Among 12 crystals that contain oxygen, a crystal with a density of 3.54 g/cm³, within 0.20 g/cm³, was sought. The density was calculated for one candidate at a time with SevenNet-0 in SevenNet. The candidates and their known values of mean atomic mass are given in the table below.

```
candidate     structure  mean atomic mass (u)
Zr2Hf2O          P4/mmm                111.09
Ba4CdO5          I4/mmm                 74.17
ZrSi2GeN4O2          P1                 30.80
K2La2Si3CO12         Pm                 32.21
TiO2              Fd-3m                 26.62
MnGeO3              R-3                 35.11
Ga2O3               R-3                 37.49
ZrNbSn2O6        P4/mmm                 51.75
MgZn2O3            Pmm2                 33.84
LaLu2AlO6            R3                 61.18
Mg2In2CdSiO8         Cm                 39.05
HfTiSi2O8          Cmmm                 34.21
```

For crystals that contain oxygen, earlier results indicate that the density tends to be higher when the mean atomic mass is higher. This was used to select the next candidate. Starting with MgZn2O3, the density comes out as 4.54 g/cm³. The result is too high. The next candidate, TiO2, has a lower mean atomic mass (26.62 u) and gives 1.79 g/cm³. A straight line through the last two points reaches the target at a mean atomic mass of about 31.21 u. Among the candidates not yet calculated, ZrSi2GeN4O2 (30.80 u) is closest and yields 3.66 g/cm³. The result matches the target of 3.54 g/cm³ within the tolerance, so this is the crystal sought.